**A target shear modulus among crystals of space group P-4m2 that contain antimony**

Among 9 crystals of space group P-4m2 that contain antimony, we look for one with a shear modulus of 54 GPa ± 2 GPa. Candidates are calculated one by one with PBEsol in VASP 6.6.1. Each candidate's volume per atom is already available from earlier calculations, as shown here.

| candidate | volume per atom (Å³) |
|---|---|
| Zr2GaSb3 | 21.91 |
| LuYPt2Sb2 | 22.79 |
| In3AuSb2Te2 | 33.67 |
| LuYNi2Sb2 | 20.14 |
| AlInSbP | 27.03 |
| In3AgSb2Te2 | 33.87 |
| Al2GaIn3Sb6 | 31.71 |
| Sc2PdPtSb2 | 20.88 |
| NbVFe2Sb2 | 16.36 |

Earlier results for crystals of space group P-4m2 that contain antimony show that those with a larger volume per atom mostly have a lower shear modulus. This guides the choice.

We begin with In3AuSb2Te2. Its shear modulus comes out as 17 GPa. The result lies below the target. A crystal with a smaller volume per atom comes next, LuYPt2Sb2 (22.79 Å³), and gives 54 GPa. With this result, the crystal fits the target of 54 GPa, and no further candidates are needed. The search took two runs.